The task was to find a crystal with an electron affinity of 4.07 eV, within 0.04 eV, among 14 films that contain sulfur. Calculations used LDA in SIESTA 5.4.2, one crystal after another.

Each candidate had a mean nearest-neighbour distance from previous calculations. These values are listed below.

| candidate | crystal structure | film | mean nearest-neighbour distance (Å) |
|---|---|---|---|
| CdHgS2(11-20) | R3m | 4.1 Å | 2.44 |
| K2SCl2O5(010) | – | 11 Å, S at the surface | 1.79 |
| Al2S3(10-10) | R-3c | 5.2 Å | 2.20 |
| Li2S(11-20) | P6_3/mmc | 5.8 Å | 2.30 |
| SrCu2S2(101) | I4/mmm | 10.7 Å | 2.42 |
| MgZnSeS(11-20) | P3m1 | 12.1 Å | 2.37 |
| PbS(001) | rock salt | 11.8 Å | 2.76 |
| Ge2TeS(11-20) | R3m | 4.0 Å | 2.54 |
| Hg3TeS2(110) | – | 7 Å, S at the surface | 2.62 |
| Zn2SeS(010) | Pmc2_1 | 13.7 Å | 2.34 |
| MgCdTeS(11-20) | R3m | 8.6 Å | 2.51 |
| MgSnCS(11-20) | R3m | 5.7 Å | 2.08 |
| HfSO(001) | P2_13 | 5.6 Å | 2.08 |
| CaMgS2(10-10) | R-3m | 6.7 Å | 2.49 |

For films that contain sulfur, earlier data linked mean nearest-neighbour distance and electron affinity. A larger mean nearest-neighbour distance mostly came with a larger electron affinity. That guided which candidate we tried. The first candidate was MgZnSeS(11-20). Its electron affinity came out as 3.58 eV. Below the target. A crystal with a larger mean nearest-neighbour distance was needed. We took MgCdTeS(11-20) (2.51 Å), which gave 3.94 eV. A linear estimate placed the target at a mean nearest-neighbour distance of about 2.56 Å. Among the remaining crystals, Ge2TeS(11-20) was closest at 2.54 Å. It came out at 4.10 eV. That was within the tolerance, so this crystal was the one sought. No more crystals were tried.